Target: a phonon-limited hole mobility at 300 K along the stress of 94.78 cm²/(V s) for SiC (P-6m2), within 0.70 cm²/(V s). Setting varied: strain along [11-20] under uniaxial stress. Each run is calculated with rev-vdW-DF2 in Quantum ESPRESSO. For the mobility, the bands were fitted to HSE06 in VASP, and the electron–phonon couplings come from a GGA in Quantum ESPRESSO. Only the settings -3, -2, -1 and 0 % are supported for runs.

At 0 %, the first run yields 76.71 cm²/(V s). Only settings on one side of the first run remain, since that run sat at the end of the range and fell below the target. Running -2 % gives 92.54 cm²/(V s). The direction was right, the step too small. Continuing to -3 % gives 96.20 cm²/(V s). Between -3 % and -2 % the result passes the target of 94.78 cm²/(V s), but both values stay outside the tolerance and no further setting is available. The best result is 96.20 cm²/(V s), at -3 %. A straight line through the two results reaches the target at about -2.6 %.